**The thickness of a film with (10-10) faces at which Ni2Pd (CdI2 type) reaches a target surface energy**

We ask at which thickness of a film with (10-10) faces the surface energy of Ni2Pd (CdI2 type) reaches 1.678 J/m², within 0.005 J/m². We answer this with EAM calculations in LAMMPS. Calculations are available only at 4.6, 6.9, 9.1 and 11.4 Å.

At 11.4 Å, the first calculation yields 1.656 J/m². The opening run, at an extreme setting, returns too low a value. This leaves settings on one side only. With 6.9 Å, the result is 1.704 J/m². The values at 6.9 Å and 11.4 Å lie on either side of the target. A run at 9.1 Å in between yields 1.676 J/m². This agrees with the target within the tolerance, and the search ends.